For GeS (rock salt), we search for the pressure that gives a lattice parameter a of 5.06 Å within 0.01 Å, using PET-OMAD-S in UPET. Runs exist only at the following settings: 0, 5, 10 and 15 GPa.

Starting at 0 GPa, the calculation gives 5.34 Å.

So far the result is too high. Because pressure usually shortens the lattice parameters, the next run uses 5 GPa and obtains 5.23 Å.

Drawing a straight line through the last two results, we expect the target at about 12.7 GPa. The run at 15 GPa, the nearest option, yields 5.06 Å.

That matches the target of 5.06 Å within the tolerance, and the search ends after three runs.